# Screening crystals of three elements for a target maximum zone-centre phonon frequency without LO shift

We screen 11 crystals of three elements for a maximum zone-centre phonon frequency without LO shift of 393.8 cm⁻¹, within 20.0 cm⁻¹, calculating one candidate after another with PET-MAD-S 1.6 in UPET.

Each candidate's volume per atom, as obtained in earlier calculations, is given in the table.

```
candidate  structure  volume per atom (Å³)
GaHgTe2       I4/mcm                 28.64
IrSbS         Pmn2_1                 19.50
HgGeN2          P3m1                 13.78
Al3Cu4Ag3       P3m1                 14.48
MgAl2S4       spinel                 18.92
HfNb3N4         Pmm2                 10.87
Al2GaAs3       I-4m2                 22.89
AuHgSn8         C222                 26.44
GaInSe2         I222                 26.10
Si5PbC6         P3m1                 11.60
Zr2Nb3N5        R-3m                 11.34
```

The choice is guided by earlier results for crystals of three elements: where the volume per atom is larger, the maximum zone-centre phonon frequency without LO shift is mostly lower. The first candidate is Si5PbC6, with a maximum zone-centre phonon frequency without LO shift of 900.4 cm⁻¹. The value is above the target. A candidate with a larger volume per atom, GaInSe2 at 26.10 Å³, gives 255.2 cm⁻¹. A linear estimate from the last two results gives a volume per atom of about 22.99 Å³. The closest remaining candidate, Al2GaAs3 at 22.89 Å³, yields 387.6 cm⁻¹. The result meets the target of 393.8 cm⁻¹ within tolerance, and the search ends with this crystal after three runs.